### Share of Sn replaced by Ti needed to reach a target lattice parameter b in GeSn3O8 (C2/m)

The task is to find the share of Sn replaced by Ti at which GeSn3O8 (C2/m) has a lattice parameter b of 6.04 Å, to within 0.02 Å. The calculations use PBEsol in VASP. Calculations are available only at the following settings: 0, 33.3, 66.7 and 100 %.

The search starts at 0 %, and the value there is 6.28 Å. The search began at one boundary of the settings, where the value proved too high. Moving to the only side left, it tries 33.3 % and finds 6.15 Å. A linear estimate from the last two results puts the target near 61 %. We run the closest available setting, 66.7 %, and obtain 6.04 Å. The value is within the tolerance, which completes the search after three runs.